**Which thickness of a film with (101) faces gives TiSb2 (I4/mcm) the wanted mean nearest-neighbour distance**

The mean nearest-neighbour distance of TiSb2 (I4/mcm) should come to 2.749 Å, within 0.002 Å. The question is which thickness of a film with (101) faces achieves this, and PET-OMAD-S calculations in UPET 0.3.1 settle it. The calculations could be run only at 4.3, 6.5, 8.7 and 10.8 Å.

The search begins at 10.8 Å, which gives 2.788 Å. The first run sat at one end of the range of settings, and its result came out too high. That leaves settings on one side only. The next run, at 6.5 Å, gives 2.770 Å.

That was the right direction, just too short a step. So we push on to 4.3 Å. The result is 2.748 Å. This result is close enough to the target of 2.749 Å. The search is over after three runs.